For ZrHf3O8 (P-4m2), which biaxial strain in the (100) plane brings the strain normal to the plane to -1.496 %? We accept a result within 0.200 %. Calculations are done with PBE, using VASP. The setting is limited to a fixed set. It can take -2, -1, +1 and +2 %, and nothing in between.

We start at +1 %. The result is -0.779 %. So far the value is too high. Physics helps here: a crystal that is stretched in a plane usually gets thinner across it. The next run therefore uses +2 % and gives -1.545 %. Close enough. The search stops after two runs.